Finding the pressure that gives LiLaTi2O6 (I-42m) a chosen mean nearest-neighbour distance

For LiLaTi2O6 (I-42m), we search for the pressure that brings the mean nearest-neighbour distance to 2.0272 Å, accepting any result within 0.0020 Å. All runs use PBEsol in VASP. Runs are available at 0, 3, 6 and 9 GPa and at no other settings.

Starting at 6 GPa, we get a result of 2.0171 Å.
The value obtained so far is too low. Since pressure usually brings the atoms closer together, the next run uses 0 GPa, which gives 2.0381 Å.
Fitting a straight line through the last two runs, we expect the target near 3.1 GPa. The closest setting available is 3 GPa, and there the result is 2.0272 Å.
That is within the tolerance, and the search stops here, after three runs in total.